Finding the shear strain between [110] and [001] that gives BaTiO3 (cubic perovskite) a specified maximum zone-centre phonon frequency without LO shift

This problem asks for the shear strain between [110] and [001] that brings the maximum zone-centre phonon frequency without LO shift of BaTiO3 (cubic perovskite) to 470.0 cm⁻¹, within 0.5 cm⁻¹. Each run is a PBEsol calculation in GPAW. Calculations can be carried out only at the following settings: 0, +0.75, +1.5 and +2.25 %.

A first run is made at 0 %. It gives 466.9 cm⁻¹.

The first run, at the extreme setting, gave a value that was too low, which leaves only one direction open. The run at +0.75 % comes next and yields 470.0 cm⁻¹. This lies within the tolerance of the target value, and no further runs are needed.